## Crystals of space group Pmmn with a chosen formation energy

Which of these 13 crystals of space group Pmmn has a formation energy of −1.0380 eV/atom, within 0.1000 eV/atom? Each candidate is calculated in turn, with r2SCAN in VASP. From earlier calculations, the mean nearest-neighbour distance is known for every candidate. It is listed below.

| candidate | mean nearest-neighbour distance (Å) |
|---|---|
| VNi3 | 2.4598 |
| CsAg2IBrCl | 2.8327 |
| Cu3Ag | 2.5589 |
| Cd2SeS | 2.7449 |
| Ag3Sn | 2.9544 |
| Ta2O5 | 1.9160 |
| Nb2O5 | 1.8574 |
| Cu3Sn | 2.6124 |
| TaNbN2 | 2.1894 |
| NaV2O5 | 1.8192 |
| HfZnBi | 2.9383 |
| V2O5 | 1.6969 |
| CoNiSi4 | 2.2903 |

For crystals of space group Pmmn, a larger mean nearest-neighbour distance mostly goes with a higher formation energy. We use this to pick the next candidate.

For NaV2O5, the first candidate, the calculation gives −2.5925 eV/atom. The value falls short. The choice moves to a larger mean nearest-neighbour distance: VNi3, at 2.4598 Å. It gives −0.2192 eV/atom. Draw a straight line through the last two results. The target falls at a mean nearest-neighbour distance of roughly 2.2388 Å. Next: TaNbN2, with 2.1894 Å. It gives −1.1009 eV/atom. The tolerance is met, so this is the crystal we wanted.